We have 15 crystals that contain zinc and want one whose minimum direct gap is 0.88 eV, plus or minus 0.10 eV. One candidate at a time, we calculate it with PBEsol in Quantum ESPRESSO. Each candidate's formation energy is already known from earlier calculations, and the table shows them.

\begin{tabular}{lr}
\hline
candidate & formation energy (eV/atom) \\
\hline
Zn2PHO5 (P-1) & -1.8089 \\
NaZnHBr2 (Pmmm) & -0.8290 \\
Zn2Be3Cd2Se7 (R3m) & -0.6088 \\
ZnGeO3 (R3c) & -1.5953 \\
Zn2PbTe2Se (Cm) & -0.3234 \\
Zn2InCuS4 (I-42m) & -0.6675 \\
ZnGa6SiN8 (P-42m) & -0.6352 \\
MgZn2SeS2 (Imm2) & -0.9405 \\
MgZn3CdSe5 (R3m) & -0.7297 \\
CsZnCl3 (R-3m) & -1.5595 \\
Zn2GaInO5 (P6\_3/mmc) & -1.6673 \\
NaZn2TlF6 (Pmm2) & -2.2625 \\
CaMgZnO3 (P3m1) & -2.2576 \\
LaZnPO (R-3m) & -1.9207 \\
MgZnCd2S4 (Cm) & -0.8577 \\
\hline
\end{tabular}

Among crystals that contain zinc, a higher formation energy has mostly gone with a smaller minimum direct gap in earlier results, so we can use the formation energy as a guide. Let's begin with Zn2GaInO5. Its minimum direct gap is 1.24 eV. Too high. We go to a higher formation energy and take CsZnCl3, whose formation energy is −1.5595 eV/atom. That gives 3.14 eV. Against what the rule of thumb suggests, CsZnCl3 takes us further from the target, which shows the formation energy isn't the whole story. Since that's too high, we look for a higher formation energy. For Zn2Be3Cd2Se7 the formation energy is −0.6088 eV/atom, and the result is 1.14 eV. Since that's too high, we look for a higher formation energy. For Zn2PbTe2Se the formation energy is −0.3234 eV/atom, and the result is 0.84 eV. That is within the tolerance, so this crystal is the one we were looking for, found after four runs.